Screening crystals that contain antimony by bulk modulus

Which of 11 crystals that contain antimony has a bulk modulus of 68 GPa, within 4 GPa? We calculate the bulk modulus for one candidate at a time, using MACE-MPA-0 in MACE. For each candidate, the volume per atom is already known from earlier calculations. The table shows these values.

```
candidate,structure,volume per atom (Å³)
Ba2AlSbO6,P4/mmm,13.4
Li2NbSbO6,R-3,11.0
Al3Sb2As,Cmcm,21.7
AlGa2Sb2As,Cm,27.7
In4Sb3P,P-43m,33.5
YCd4SbS2O2,P4/mmm,22.0
Al2Ga3Sb3As2,R3m,27.2
Rb2Ca2SbAs,P4mm,37.4
Al2Ga2Sb2PN,P2,21.6
SrSbNO2,I4/mcm,13.7
Ga3SbAsP,P3m1,24.6
```

Earlier results for crystals that contain antimony show a trend. Those with a larger volume per atom mostly have a lower bulk modulus. I used this to choose the next candidate. We start with SrSbNO2. The result is 136 GPa. Since the result is too high, we look for a larger volume per atom. AlGa2Sb2As has 27.7 Å³. Its result is 53 GPa. The last two results give a linear estimate of about 25.2 Å³ for the volume per atom. Among those left, Ga3SbAsP is nearest, at 24.6 Å³. It gives 59 GPa. We draw a straight line through the last two results. It meets the target at a volume per atom of about 20.0 Å³. The nearest remaining crystal is Al2Ga2Sb2PN (21.6 Å³). Its result is 63 GPa. At this point no candidate is left to try in the expected range. The search rule and the earlier results put the volume per atom of the wanted crystal between 13.7 Å³ and 21.6 Å³. The closest we found was Al2Ga2Sb2PN, at 63 GPa. The search ends without a crystal that fits.